The question addressed here is at which biaxial strain in the (001) plane the density of GaInP2 (Pmn2_1) reaches 4.52 g/cm³, within 0.01 g/cm³. It is answered by r2SCAN calculations in the unnamed plane-wave code. Within the present scheme, calculations are possible exclusively at -2.25, -1.5, -0.75 and 0 %.

The search begins at 0 %, where the value is 4.48 g/cm³.

The current value is too low. It is known that stretching a crystal usually lowers its density. The search therefore moves to -0.75 %, which yields 4.51 g/cm³. The result is within the tolerance, so the search is complete after two runs.